For ZrGePb2N4 (Cm), the biaxial strain in the (100) plane giving a volume per atom of 16.374 Å³ within 0.030 Å³ is located with PET-MAD-S 1.6 calculations in UPET. Only -3, -2, -1 and 0 % are supported as settings for new runs.

A first run is made at −1 %, giving 16.303 Å³.
It is known that stretching a crystal usually gives it more volume. With the current value too low, 0 % was therefore chosen next, and 16.476 Å³ was obtained.
The target of 16.374 Å³ is bracketed by the adjacent settings −1 % and 0 %, neither of which is close enough. The best available result is therefore 16.303 Å³, from −1 %. A straight line between the two results reaches 16.374 Å³ at approximately −0.6 %.